### A search of crystals that contain germanium for a specified minimum direct gap

We sought, among 15 crystals that contain germanium, a crystal with a minimum direct gap of 2.7 eV to within 0.1 eV. Candidates were calculated one after another with TPSS using VASP 6.6.1. Prior to these calculations, the geometries were relaxed with r2SCAN. The known values of the mean atomic mass for the candidates are given in the following table.

```json
[
  {"candidate": "TlGeI3 (Cmcm)", "mean atomic mass (u)": 131.54},
  {"candidate": "ZrHf2GeO8 (P2/m)", "mean atomic mass (u)": 54.07},
  {"candidate": "Mg4SiGeO8 (P3m1)", "mean atomic mass (u)": 23.28},
  {"candidate": "SiGeO4 (Cmmm)", "mean atomic mass (u)": 27.45},
  {"candidate": "ZnCdGe2P4 (I-4)", "mean atomic mass (u)": 55.87},
  {"candidate": "Si3Ge2 (C2/m)", "mean atomic mass (u)": 45.90},
  {"candidate": "Ge4Se7S (C2)", "mean atomic mass (u)": 72.95},
  {"candidate": "GeO2 (Pccn)", "mean atomic mass (u)": 34.88},
  {"candidate": "Hf2GeO6 (P-3m1)", "mean atomic mass (u)": 58.40},
  {"candidate": "GeN2 (Pa-3)", "mean atomic mass (u)": 33.55},
  {"candidate": "GeSn2Te2Se (P3m1)", "mean atomic mass (u)": 107.37},
  {"candidate": "Ti2GeO6 (C222)", "mean atomic mass (u)": 29.37},
  {"candidate": "Si5GeSn2 (Cmm2)", "mean atomic mass (u)": 56.31},
  {"candidate": "GeSn2N4 (P2_1/m)", "mean atomic mass (u)": 52.30},
  {"candidate": "GeO2 (Pbca)", "mean atomic mass (u)": 34.88}
]
```

Earlier results for crystals that contain germanium show that those with a higher mean atomic mass mostly have a smaller minimum direct gap. This trend was used to guide the choice among the candidates. The calculation for GeSn2Te2Se, taken first, gives 0.4 eV. The value lies below the target. The next candidate, ZrHf2GeO8, has a lower mean atomic mass of 54.07 u and gives 2.8 eV. With the tolerance met, this crystal is identified as the one sought.